## Search among crystals that contain potassium for a given elastic constant C33

Among 8 crystals that contain potassium, one with an elastic constant C33 of 21.4 GPa, within 2.0 GPa, is sought. The elastic constant C33 is obtained with LDA in CP2K, one candidate per run. Earlier calculations provide the volume per atom of all candidates. They are collected in the table below.

| candidate | volume per atom (Å³) |
|---|---|
| KScTe2 (R-3m) | 30.15 |
| KYMgN2 (P-4m2) | 20.56 |
| KTlBr2 (P-3m1) | 33.47 |
| KInSe2 (I4/mcm) | 26.38 |
| RbKIBr (R3m) | 38.71 |
| RbKSn2O3 (R-3m) | 20.99 |
| KHgSb (P6_3/mmc) | 32.05 |
| KSbO3 (R-3) | 15.08 |

The candidates are crystals that contain potassium. For such crystals that contain potassium, earlier results link a larger volume per atom with a lower elastic constant C33 in most cases. The choice relies on this link.

KInSe2 is calculated first and gives 84.5 GPa.

Above target. Next is RbKIBr, chosen for its larger volume per atom (38.71 Å³), with the result 22.5 GPa.

This is within the tolerance. The search ends after two runs with this crystal.